Calculations with r2SCAN+rVV10 in the unnamed code are used to find out at which share of Au replaced by Pd the lattice parameter a of Au (fcc) equals 4.01 Å, to within 0.01 Å. Calculations are possible at 0, 25, 50, 75 and 100 %. Settings in between these values are not covered.

The search starts at 0 %, where the result is 4.10 Å.
The first run used the setting at one end of the available range, and its result was too high. Only settings on one side of it remain, so the next run uses 25 %, which gives 4.05 Å.
A straight line through the last two runs reaches the target at about 45 %. The nearest available setting is 50 %, which gives 3.99 Å.
No available setting meets the tolerance. The neighbouring settings 25 % and 50 % give results on either side of 4.01 Å, and of the two, 50 % comes closest with 3.99 Å. Interpolating linearly between them places the target near 42 %.